We look for a band gap of 2.901 eV, within 0.100 eV, among 14 crystals that contain zinc. One crystal is calculated at a time. The method is revPBE, and the program is SIESTA. The crystal structures were relaxed with PBEsol before these calculations. For every candidate, the mean atomic mass is already available. The list follows.

| candidate | mean atomic mass (u) |
|---|---|
| Zn2Be2Te2SeS (P3m1) | 64.4 |
| Zn3AlInO6 (R3m) | 39.4 |
| KLaZnH6 (P3m1) | 27.7 |
| Cs6ZnCoCl10 (I-42m) | 70.9 |
| Ca3Zn4Sb4 (Immm) | 79.0 |
| MgSc4ZnO8 (F-43m) | 28.4 |
| Zn2Cd2Te2SeS (P3m1) | 90.2 |
| Sc2ZnSnO6 (P-6m2) | 37.0 |
| Ca3Zn4P4 (Immm) | 46.0 |
| Lu6ZnInC2 (P4/mmm) | 125.4 |
| Mg8ZnCdO10 (C2/m) | 26.6 |
| ZnHgTeSe (R3m) | 118.1 |
| Lu6ZnPbC2 (P4/mmm) | 134.6 |
| ZnBeGeSnP4 (I-4) | 48.7 |

Among crystals that contain zinc, a higher mean atomic mass usually goes with a smaller band gap. The search uses this to pick the next candidate.

For Zn2Be2Te2SeS, the first candidate, the band gap is 1.370 eV.

The last result is too low. A lower mean atomic mass should help, so Mg8ZnCdO10 (26.6 u) is calculated. It gives 2.943 eV.

This matches the target of 2.901 eV within the tolerance. The search ends with this crystal.